## Adjusting strain along [0001] under uniaxial stress to obtain a given minimum direct gap for Mg2SeS (P3m1)

The question taken up next concerns Mg2SeS (P3m1): which strain along [0001] under uniaxial stress gives it a minimum direct gap of 4.455 eV, to within 0.009 eV? It is settled by calculations with PBE0@PBE in GPAW 26.7.0. Relaxation of the crystal structures had been carried out with PBEsol before the present calculations. Calculations are available at -1, 0, +1 and +2 % and at no other settings.

Starting at 0 % gives a value of 4.522 eV.

Because one result cannot indicate the direction, and this one lies above the target, a second point at +1 % is calculated. It comes out at 4.460 eV. The target of 4.455 eV is thereby met within the tolerance, after two runs in all.